### MnCoPd2 (Pmmm): adjusting the biaxial strain in the (100) plane to reach a set maximum atomic spin moment

Using SIESTA and PBE, we search for the biaxial strain in the (100) plane at which MnCoPd2 (Pmmm) reaches a maximum atomic spin moment of 3.79 μB within 0.01 μB. Calculations are available only at the following settings: -1.2, 0, +1.2 and +2.4 %.

We begin at 0 % and obtain 3.76 μB. Because the result is too low and one run gives no direction, we add a run at −1.2 %, which yields 3.72 μB.

A straight line through the last two runs reaches the target at about +0.9 %. The nearest available setting is +1.2 %, which gives 3.79 μB. That value lies close enough to the target of 3.79 μB, and the search stops after three runs.